Calculations with GFN1-xTB in tblite 0.8.0 locate the biaxial strain in the (0001) plane that brings the volume per atom of SiGe5Sn2 (R3m) to 25.661 Å³, within 0.040 Å³. Values exist only at -3, -2, -1 and 0 %, with no intermediate settings.

The search starts at -2 %, with 25.433 Å³.

The result is too low, and because stretching a crystal usually gives it more volume, the correction points toward 0 %. The run there gives 25.964 Å³.

By a straight line through the two latest runs, the target lies at about -1.1 %, so -1 % is next, giving 25.688 Å³.

The target of 25.661 Å³ is thus met within the tolerance.